**Tuning the minimum direct gap of CdSe (zinc blende) by thickness of a film with (110) faces**

This section determines, by calculation with HSE06@PBE in GPAW, the thickness of a film with (110) faces that gives CdSe (zinc blende) a minimum direct gap of 2.18 eV to within 0.04 eV. All calculations use structures relaxed beforehand with PBE. At settings other than 4.4, 6.6, 8.8 and 11 Å, no runs could be done.

The first run, at 4.4 Å, gives 2.66 eV. The value from the first run is too high, and that run used the extreme setting. Accordingly, the search continues on the one remaining side with 8.8 Å, which gives 2.06 eV. The target falls between the values obtained at 4.4 Å and at 8.8 Å. At 6.6 Å, an intermediate setting, the result is 2.20 eV. With this value the tolerance is met, and the search is complete.